Matching a set band gap within a group of crystals of space group I-4

We search 10 crystals of space group I-4 for a band gap of 3.966 eV, within 0.100 eV. Each candidate needs its own calculation. These use PW91 in GPAW 26.7.0. Before these calculations, all structures were relaxed with PBEsol.

The following table gives the known mean atomic mass of every candidate.

| candidate | mean atomic mass (u) |
|---|---|
| CaAl2S4 | 32 |
| Al2CdS4 | 42 |
| AlGa4P5 | 46 |
| Ga2CdS4 | 54 |
| AlGaCdS4 | 48 |
| AlGa4As5 | 68 |
| GaPO4 | 27 |
| AlGa4N5 | 38 |
| AlGa4Sb5 | 91 |
| HfGe2SnO8 | 48 |

The choice is guided by earlier results for crystals of space group I-4. In those, the mean atomic mass and the band gap mostly move in opposite directions. A higher mean atomic mass therefore points to a smaller band gap.

We begin with AlGa4Sb5, which gives 0.329 eV.

The last result is too low. We therefore try Al2CdS4, whose mean atomic mass of 42 u is lower. This gives 2.922 eV.

The result is below the target. The next candidate should have a lower mean atomic mass. We take GaPO4, whose mean atomic mass is 27 u. It gives 4.931 eV.

A straight line through the last two results puts the target at a mean atomic mass of about 34 u. Of the remaining candidates, CaAl2S4 comes nearest, with 32 u. It gives 3.965 eV.

This crystal meets the tolerance. The search ends after four runs.